# Finding the pressure that gives Ta2O5 (C2/c) a chosen lattice parameter c

The aim is a lattice parameter c of 5.475 Å for Ta2O5 (C2/c), within 0.004 Å, and the setting to vary is the pressure. Each run is a PBEsol calculation in VASP. Keep in mind that the only settings I am able to compute are 0, 2, 4 and 6 GPa.

I begin at 0 GPa, which gives 5.528 Å.

So far the result is too high, and I know that pressure usually shortens the lattice parameters. That points me to 4 GPa. It gives 5.476 Å. This is near enough to 5.475 Å, and the search is finished.